AgPN2 (I-42d): finding the pressure that gives the wanted lattice parameter a

We look for the pressure at which the lattice parameter a of AgPN2 (I-42d) reaches 4.66 Å, within 0.01 Å, and answer this with LDA calculations in CP2K. At present the workflow accepts just the settings 0, 4, 8, 12 and 16 GPa.

We begin with a run at 0 GPa, which gives 4.76 Å. The current value is too high, and pressure usually shortens the lattice parameters. The next run therefore uses 4 GPa and returns 4.74 Å.

Drawing a straight line through the last two results, we expect the target at about 20.0 GPa. The closest setting we can use is 16 GPa, which gives 4.66 Å. The value is close enough to 4.66 Å, so no further runs follow.